The aim is to find which of 11 crystals of space group R3m that contain selenium has a volume per atom of 26.7 Å³, to within 0.3 Å³. The volume per atom is calculated for one candidate at a time with SCAN in VASP.

The mean atomic mass of each candidate is already known and is listed below.

```
candidate    mean atomic mass (u)
SnPbSeS                       109
Mg2Cd2Te3Se                    92
CdHgSeS                       106
GeSnSeS                        76
Hg2SeS                        128
Hg5Se4S                       135
Be2Cd2Te3Se                    88
Mg2SeS                         40
Pb5Se4S                       138
Tl3AsSe3                      132
Bi3AsSe3                      134
```

Earlier results for crystals of space group R3m that contain selenium show that those with a higher mean atomic mass mostly have a larger volume per atom, which guides the choice of candidate.

1. The first calculation, for Mg2SeS, gives a volume per atom of 24.2 Å³.
2. As the result is too low, the search moves to a higher mean atomic mass, choosing Be2Cd2Te3Se (88 u). This gives 26.8 Å³.

This is the crystal that matches 26.7 Å³, so the search finishes here.